# Determination of the biaxial strain in the (0001) plane at which LiHF2 (R-3m) attains a specified minimum direct gap

The question considered is which biaxial strain in the (0001) plane brings the minimum direct gap of LiHF2 (R-3m) to 11.227 eV, with a tolerance of 0.020 eV. It is answered by PBE0@PBE calculations in GPAW. All calculations start from structures previously relaxed with PBE. Results exist for the settings -2, -1, 0, +1 and +2 % only. Intermediate settings were not computed.

The search begins at 0 %, where the result is 11.120 eV. The value is too low, and a single point does not indicate the direction of change. A second run at +1 % gives 11.017 eV. From the last two points, a linear estimate puts the target at roughly -1.0 %. The nearest setting is -1 %, where the result is 11.234 eV. This value lies within the tolerance of the target, and the search stops after three runs.